## Using the biaxial strain in the (0001) plane to reach a given mean nearest-neighbour distance for Te (P3_221)

Using UPET with PET-MAD-S 1.6+D3(BJ), we search for the biaxial strain in the (0001) plane at which the mean nearest-neighbour distance of Te (P3_221) equals 2.8344 Å within 0.0007 Å. The runs are restricted to -1.6, -0.8, 0, +0.8 and +1.6 %, and no other settings can be used.

Starting at 0 %, we obtain 2.8399 Å. Since the value is too high and one run cannot indicate the direction, we try +1.6 % next. This gives 2.8324 Å. A linear estimate from the last two runs puts the target at about +1.17 %. The nearest setting we can use is +0.8 %, giving 2.8360 Å. The search ends without a match. Settings +0.8 % and +1.6 % are neighbours and their results lie on either side of 2.8344 Å, but both miss the tolerance. Of the two, +0.8 % comes closest with 2.8360 Å. Joining the two results with a straight line gives an estimate of about +1.16 % for the target.